The goal is to find the biaxial strain in the (0001) plane at which the minimum direct gap for YAlO3 (R-3c) comes to 5.13 eV, within 0.01 eV. I ran rev-vdW-DF2 calculations in CP2K 2026.2 at several settings. The structures themselves come from an earlier relaxation with PBEsol, not with the method used here. Keep in mind that runs are only possible at -0.5, 0, +0.5 and +1 %, so the answer has to be one of those settings.

At 0 %, the first calculation comes out at 5.18 eV. The value is above the target, but a single run doesn't show the direction. A second run at −0.5 % gives 5.22 eV. A straight-line fit to the last two runs points to about +0.62 %. The nearest setting is +0.5 %, with a result of 5.13 eV. That sits within the tolerance of the target, so no further runs are needed. Total: three runs.